We ask at which strain along [001] under uniaxial stress the volume per atom of C (diamond) reaches 5.658 Å³, within 0.007 Å³. We answer this with PBE calculations in GPAW 26.7.0. Calculations are available only at -1, 0, +1 and +2 %.

We begin with 0 %, which gives 5.700 Å³. The current result is too high. It is known that stretching a crystal usually gives it more volume. This points to −1 %, which yields 5.655 Å³. This is within the tolerance, so no further run is needed.